Among 9 platinum-doped crystals, we look for one with a substitution energy of 1.79 eV within 0.10 eV. The substitution energy is calculated for one candidate at a time with r2SCAN+rVV10 in the unnamed plane-wave code. Previous calculations give the distance to the site's neighbours of all candidates. They are shown in the following table.

| candidate | crystal structure | defect | mean distance to neighbours (Å) |
|---|---|---|---|
| RhMo | R-3m | Pt-doped, −1% biaxial strain in the (0001) plane, cell of 32 atoms | 2.74 |
| LiNbO3 | R3c | Pt-doped, cell of 70 atoms | 2.33 |
| CoSi2 | fluorite | Pt-doped, cell of 24 atoms | 2.45 |
| Cu2ZnSnS4 | I-42m | Pt-doped, cell of 32 atoms | 2.34 |
| Cu2ZnSnSe4 | I-42m | Pt-doped, cell of 32 atoms | 2.43 |
| CdSiP2 | I-42d | Pt-doped, cell of 40 atoms | 2.36 |
| ZnS | P6_3mc | Pt-doped, cell of 32 atoms | 2.37 |
| Sb2S3 | Pnma | Pt-doped, cell of 40 atoms | 2.30 |
| CaRh2 | cubic Laves | Pt-doped, cell of 24 atoms | 2.67 |

Among platinum-doped crystals, a larger distance to the site's neighbours mostly goes with a lower substitution energy. This is known from earlier results. We use it to choose the next candidate.

For Pt-doped CoSi2, the first candidate, the substitution energy is −0.15 eV. The value lies below the target. The next choice is Pt-doped Cu2ZnSnS4, with a smaller distance to the site's neighbours of 2.34 Å. It gives 2.49 eV. From a straight line through the last two results, the target lies at a distance to the site's neighbours of about 2.37 Å. The next candidate is Pt-doped ZnS, with 2.37 Å. Its result is 3.31 eV. The rule of thumb fails for Pt-doped ZnS, whose result moved away from the target. The distance to the site's neighbours does not account for everything. Since the value is too high, Pt-doped Cu2ZnSnSe4 is taken next for its larger distance to the site's neighbours of 2.43 Å. The result is 1.73 eV. The result agrees with the target of 1.79 eV within the tolerance. This crystal is the one looked for.